# Finding the right biaxial strain in its plane for the minimum direct gap of HfO2 (single layer)

For HfO2 (single layer), we want a minimum direct gap of 5.112 eV (within 0.004 eV) and ask which biaxial strain in its plane gives it. Calculations with PBE in FLEUR were used to find out. Our choice was restricted to the settings we could actually run, which were -1.2, 0, +1.2 and +2.4 %.

The first run, at 0 %, gives 5.101 eV. That falls short of the target. To find out which direction helps, we made a second run at +1.2 % and got 5.072 eV. We went in the wrong direction there. Switching to the other side, at -1.2 %, gives 5.114 eV. This is close enough to 5.112 eV, and we are done after three runs. If we interpolate between our runs, the value would be exactly 5.112 eV at roughly -1.02 %.